Target: a maximum gap near the Fermi level of 0.499 eV, within 0.009 eV, for RbAu (CsCl type). Setting varied: share of Rb replaced by Ba. Method: r2SCAN in the unnamed plane-wave code. No setting other than 0, 3.7, 6.25 and 12.5 % can be run.

A first calculation at 12.5 % returns 0.364 eV. Starting from an end of the range gave a value that was too low. All remaining settings lie on one side, and 3.7 % is next. The result is 0.493 eV. This is within the tolerance, so the search ends.